This section records a search for the biaxial strain in the (100) plane that brings the strain normal to the plane of TiRu2Mo (P4/mmm) to 0.676 %, with a tolerance of 0.100 %. All runs use PET-MAD-S 1.6 in UPET 0.3.1. Calculations are available only at the following settings: -1.6, -0.8, +0.8 and +1.6 %.

The search begins at -1.6 %, which gives 1.482 %. It is known that a crystal that is stretched in a plane usually gets thinner across it. With the current value too high, the next run therefore uses -0.8 % and returns 0.713 %. The result agrees with the target of 0.676 % within the tolerance, so the search stops here.